Crystals of space group P1 and their Debye temperatures: finding a match

The question is which of 9 crystals of space group P1 has a Debye temperature of 413.2 K, within 10.0 K. We calculate the Debye temperature with MACE-MPA-0 in MACE, one candidate at a time. So before starting, here is the mean nearest-neighbour distance of each candidate, as found in earlier calculations.

```
candidate	mean nearest-neighbour distance (Å)
K8TiPbO8	2.2928
Na4MgZnSi2O8	1.8596
BaSrCd2As4O14	1.8492
MgZnCd2Te3Se	2.6443
Al2Ga4AsP5	2.3902
AlInP6O18	1.5592
ScInSiSnO7	1.8371
Zn2CdSe2S	2.4558
Na10In2Se3S5	2.6823
```

We can lean on what is known for crystals of space group P1. There, those with a larger mean nearest-neighbour distance have mostly shown a lower Debye temperature, and this guides the choice. We start with K8TiPbO8, and its Debye temperature comes out at 259.2 K. We're under the target, so the next candidate should have a smaller mean nearest-neighbour distance. ScInSiSnO7 has 1.8371 Å, and it comes out at 417.2 K. That meets the target of 413.2 K within the tolerance, so this crystal is the answer. The search took two runs.